The question is which of 11 films that contain bismuth has an ionisation energy of 4.14 eV, within 0.10 eV. I calculated the ionisation energy for one candidate at a time, with PBEsol in GPAW. Here is the mean nearest-neighbour distance of each candidate, taken from earlier calculations.

\begin{tabular}{lrrr}
\hline
candidate & crystal structure & film & mean nearest-neighbour distance (Å) \\
\hline
Li2LuBiS4(010) & C2/m & 9.6 Å & 2.5296 \\
In3BiSb2(10-10) & – & 12 Å, Bi at the surface & 2.8170 \\
Al3BiSbAs(11-20) & P3m1 & 4.3 Å & 2.5401 \\
AgBiS2(11-20) & R-3m & 4.1 Å & 2.3867 \\
GaIn2BiSb2(010) & Imm2 & 9.2 Å & 2.7582 \\
AlInBiP(11-20) & R3m & 4.3 Å & 2.4634 \\
CsBiClF5(11-20) & – & 8 Å, Cl at the surface & 2.1979 \\
BiVO4(001) & I4\_1/a & 11.6 Å & 1.8183 \\
BiSb(11-20) & R3m & 11.1 Å & 2.9084 \\
Ga2BiAs(11-20) & R3m & 8.5 Å & 2.5318 \\
BiS2(001) & C2/m & 22.0 Å & 2.4392 \\
\hline
\end{tabular}

I went by a trend seen in earlier results for films that contain bismuth. Those with a larger mean nearest-neighbour distance mostly have a lower ionisation energy.

The search began with Ga2BiAs(11-20). That gives 4.45 eV. Too high, so I picked Al3BiSbAs(11-20), whose mean nearest-neighbour distance is larger at 2.5401 Å. Its result is 5.14 eV. The rule of thumb doesn't hold for Al3BiSbAs(11-20). Its result moved away from the target, so mean nearest-neighbour distance is not the whole story. With the result too high, GaIn2BiSb2(010) came next because of its larger mean nearest-neighbour distance (2.7582 Å). It gave 4.32 eV. From the last two runs, a linear estimate gives a mean nearest-neighbour distance of roughly 2.8061 Å. In3BiSb2(10-10) has 2.8170 Å, the nearest of those left. The result is 4.16 eV. That settles it, after four runs in total.